Using PBEsol in the unnamed code, we calculate the formation energy of 13 crystals of space group I4/mmm one by one until a value of -0.803 eV/atom, within 0.100 eV/atom, is found.

Below, each candidate is listed with its known mean atomic mass.

| candidate | mean atomic mass (u) |
|---|---|
| Al2FeNi5 | 50 |
| Sr2VO4 | 41 |
| Nb8Ru | 94 |
| W2Si3 | 90 |
| Ti3VC4 | 30 |
| In2FeF4 | 52 |
| FeNi4Pt3 | 109 |
| Ru2Mo | 99 |
| BaSrNbAlO6 | 44 |
| CsN2 | 54 |
| ZrRu2Si2 | 70 |
| CaCu2P2 | 46 |
| Li2In5Ag | 87 |

Among crystals of space group I4/mmm, a higher mean atomic mass mostly goes with a higher formation energy, according to earlier results. The search uses this trend.

1. The calculation begins with W2Si3 and yields -0.215 eV/atom.
2. Being above the target, the result calls for a lower mean atomic mass. The next candidate, Li2In5Ag at 87 u, gives -0.167 eV/atom.
3. The value for Li2In5Ag lies further from the target than expected from the mean atomic mass. This shows that the mean atomic mass is not all that counts. The search proceeds. Since the result exceeds the target, the next candidate has a lower mean atomic mass. This is ZrRu2Si2 (70 u), which gives -0.811 eV/atom.

The search is thus complete after three runs, with this crystal as the result.